Using PBEsol in GPAW, I searched for the biaxial strain in the (001) plane at which Sc2GeTe4 (I-4m2) has a mean nearest-neighbour distance of 2.8737 Å, within 0.0008 Å. As for the grid, it covers 0, +0.8, +1.6 and +2.4 % and nothing in between, since no other settings could be run.

The first run, at 0 %, gives 2.8791 Å.

With the first run at the end of the range already too high, the search could only move one way. Running +0.8 % gave 2.8737 Å.

That is within tolerance of the target, so the search stops here.